## Screening crystals of three elements by Debye temperature

Which of these 12 crystals of three elements reaches a Debye temperature of 616 K, to within 20 K? To find out, we run PET-OMAD-S+D3(BJ) calculations in UPET, one crystal after another.

Earlier calculations give the mean nearest-neighbour distance of all candidates, collected in the following table.

```
candidate	structure	mean nearest-neighbour distance (Å)
AlIn2Sb3	P3m1	2.708
AlGa5N6	Cm	1.917
Si3GeO8	R-3	1.804
AlB3P4	P-4m2	2.009
AlIn3Sb4	Pmm2	2.711
GeSn3O8	R-3	1.966
GaAlSb2	I-42d	2.621
Al7Sb2As5	R3m	2.468
ZnIn2Se4	Aem2	2.497
Si2GeS6	C2	2.144
Ga4InN5	I-4m2	1.962
YGaN2	Pmc2_1	2.007
```

Among crystals of three elements, a larger mean nearest-neighbour distance has mostly gone with a lower Debye temperature in earlier results, and the search uses this to choose candidates.

First up is Al7Sb2As5. The calculation gives a Debye temperature of 326 K. Since we fell short, the next choice is Si2GeS6, with a smaller mean nearest-neighbour distance of 2.144 Å. Its result is 286 K. With Si2GeS6, the result moved away from the target. The mean nearest-neighbour distance is a useful guide here, but not a complete one. Since we fell short, the next choice is Si3GeO8, with a smaller mean nearest-neighbour distance of 1.804 Å. Its result is 1062 K. The last two results, joined by a straight line, point to a mean nearest-neighbour distance near 1.999 Å. Running YGaN2, whose mean nearest-neighbour distance of 2.007 Å is the nearest among those left, gives 333 K. From the last two results, a linear estimate gives a mean nearest-neighbour distance of about 1.928 Å. AlGa5N6, at 1.917 Å, is the closest remaining candidate, and the calculation gives 630 K. Since the value is within the tolerance, this is the crystal the search was meant to find.